We sought the pressure at which Ta3VO10 (Pm) had a lattice parameter c of 7.1784 Å, within 0.0050 Å, and answered the question with MACE-MPA-0+D3(BJ) in MACE 0.3.16. Calculations could be performed at 0, 2, 4, 6 and 8 GPa, and at these settings alone.

At 0 GPa, the first calculation yielded 7.2081 Å.

The value obtained so far was too high. Since pressure usually shortens the lattice parameters, the next run used 2 GPa, which gave 7.1806 Å. The result was therefore close enough to the target of 7.1784 Å, and no further runs were made.